The volume per atom of ZrTiPb2O6 (P4mm) depends on the biaxial strain in the (001) plane. We seek the setting that gives 14.47 Å³, within 0.02 Å³, using calculations with PBE in the unnamed code. The search is restricted to the settings at which runs can be performed, namely -3, -2, -1 and 0 %.

The calculation at 0 %, our starting point, gives 14.33 Å³. The first run was placed at one end of the range of settings, and its result came out too low. Only settings on one side are left to try, so the search moves to −2 %, which gives 14.64 Å³.

Drawing a straight line through the two most recent points, we expect the target at roughly −0.9 %. The closest setting we can use is −1 %. It gives 14.47 Å³. This agrees with the target within the tolerance, and the search concludes.

All of the runs described so far are summarised below in the order of their execution.

| strain (%) | volume per atom (Å³) |
|---|---|
| 0 | 14.33 |
| −2 | 14.64 |
| −1 | 14.47 |